Matching a set ionisation energy within films with (010) faces

Which of the 11 films with (010) faces reaches an ionisation energy of 4.59 eV, within 0.20 eV, follows from calculations with BLYP in SIESTA, run for one candidate at a time. A separate method, PBEsol, supplies the relaxed crystal structures used here. The table below lists the band gap for each candidate, taken from earlier calculations.

```
candidate       crystal structure    film  band gap (eV)
YTaO4(010)                   P2/c  10.8 Å          4.122
GeSnO4(010)                  Cmmm   6.6 Å          1.266
Na2MnCl4(010)                Pbam   5.9 Å          1.752
TaNO(010)                  P2_1/c  10.1 Å          0.717
ZrTiPb2O6(010)               Amm2  12.0 Å          2.490
Ta2WMoN4(010)                  Cm   6.1 Å          0.178
ZrHfO4(010)                  Pmmn   7.1 Å          3.478
ScAlN2(010)                  C2/m   4.5 Å          0.387
Sc2AlInN4(010)                 Cm   7.8 Å          0.491
Ga3SbAs2(010)                  Cc   3.6 Å          1.532
Sc3AlN4(010)                 C2/m   7.7 Å          0.596
```

The search relies on a trend from earlier results for films with (010) faces: where the band gap is larger, the ionisation energy is mostly higher as well.

The first result, for ZrTiPb2O6(010), is 5.08 eV.

The result exceeds the target. The search moves to a smaller band gap and takes Na2MnCl4(010) (1.752 eV), which gives 4.78 eV.

With this match, the search concludes after two runs.